# Finding the strain along [0001] under uniaxial stress that gives SrScCu10 (P6/mmm) the wanted density

The aim is to locate the strain along [0001] under uniaxial stress for which SrScCu10 (P6/mmm) has a density of 6.99 g/cm³, accurate to 0.01 g/cm³, and GPAW calculations at the PBE level serve this purpose. In practice this question can only be addressed at -3, -1.5, 0, +1.5 and +3 %, since these are the only settings at which runs are possible.

The first run, at 0 %, gives 6.95 g/cm³.

The result so far was too low, and since stretching a crystal usually lowers its density, the next run used -1.5 %, which gave 6.99 g/cm³.

As this result falls within the tolerance around the target of 6.99 g/cm³, the search stopped at this point.